## Finding a crystal with a target elastic constant C12 among crystals with the Heusler structure

The aim is to find, among 12 crystals with the Heusler structure, a crystal whose elastic constant C12 is 98.8 GPa to within 5.0 GPa. The elastic constant C12 was computed with PBE in VASP, one candidate at a time.

Below, the candidates are listed together with their mean nearest-neighbour distance from earlier calculations.

```json
[
  {"candidate": "PrMg2Cd", "mean nearest-neighbour distance (Å)": 3.1747},
  {"candidate": "FeRu2Pb", "mean nearest-neighbour distance (Å)": 2.7336},
  {"candidate": "Ni2AuSn", "mean nearest-neighbour distance (Å)": 2.6860},
  {"candidate": "LiPd2Sb", "mean nearest-neighbour distance (Å)": 2.7578},
  {"candidate": "Li2CdPb", "mean nearest-neighbour distance (Å)": 2.9727},
  {"candidate": "TiTaCu2", "mean nearest-neighbour distance (Å)": 2.6832},
  {"candidate": "MnNi2Sn", "mean nearest-neighbour distance (Å)": 2.6237},
  {"candidate": "Ni2CuSn", "mean nearest-neighbour distance (Å)": 2.5942},
  {"candidate": "NaGa2Cd", "mean nearest-neighbour distance (Å)": 3.0274},
  {"candidate": "RuWMo2", "mean nearest-neighbour distance (Å)": 2.7214},
  {"candidate": "Li2LaAl", "mean nearest-neighbour distance (Å)": 3.0239},
  {"candidate": "Ni2AgSn", "mean nearest-neighbour distance (Å)": 2.6812}
]
```

The choice is guided by earlier results for crystals with the Heusler structure: those with a larger mean nearest-neighbour distance mostly have a lower elastic constant C12. For the first candidate, Li2LaAl, the calculation yields an elastic constant C12 of 24.7 GPa. This is too low, so the next candidate should have a smaller mean nearest-neighbour distance. We chose LiPd2Sb, with a mean nearest-neighbour distance of 2.7578 Å, which gives 98.8 GPa. That matches the target of 98.8 GPa, so this is the crystal sought, found after two runs.